# Biaxial strain in the (110) plane needed for a target band gap of KLaZrSnO6 (I-4)

Which biaxial strain in the (110) plane brings the band gap of KLaZrSnO6 (I-4) to 6.32 eV, within 0.04 eV? Calculations with HSE06@PBE, done in GPAW, settle this. Before these calculations, the structures had been relaxed with r2SCAN. Runs are possible only at -2, -1, 0, +1 and +2 %.

The first run, at 0 %, gives 5.97 eV.

This is too low. The direction is not yet known, so a second run is made at −2 %. It gives 6.32 eV. This is within the tolerance. The search ends.